## Which of the crystals that contain barium meets a target mean nearest-neighbour distance

The task is to find which of 11 crystals that contain barium has a mean nearest-neighbour distance of 3.466 Å, to within 0.040 Å. Calculations with PBE+D3(BJ) in CP2K give the mean nearest-neighbour distance of one candidate at a time. For every candidate, the mean atomic mass is available beforehand and appears in the table below.

| candidate | structure | mean atomic mass (u) |
|---|---|---|
| BaPbIClF2 | Pm | 91 |
| Ba3Pb2 | P4_32_12 | 165 |
| BaCa2F6 | Immm | 37 |
| Ba3C | P6_3/mcm | 106 |
| BaSn3 | P6_3/mmc | 123 |
| Ba3Ge2 | P4_32_12 | 111 |
| Ba3BiN | Pm-3m | 127 |
| BaSi2 | P6/mmm | 64 |
| BaSr2Sn3O9 | P-3m1 | 54 |
| Ba3Si2 | P4_32_12 | 94 |
| Ba3Sn2 | P4_32_12 | 130 |

The choice follows a trend from earlier results for crystals that contain barium: those with a higher mean atomic mass mostly have a larger mean nearest-neighbour distance.

First in line is Ba3Ge2, with a calculated mean nearest-neighbour distance of 3.116 Å.

The value lies below the target, and Ba3Sn2, with a higher mean atomic mass of 130 u, comes next. The calculation yields 3.350 Å.

Too low, so we pick a crystal with a higher mean atomic mass. The choice is Ba3Pb2, at 165 u, which gives 3.444 Å.

This crystal is the one the search looks for, so the search ends.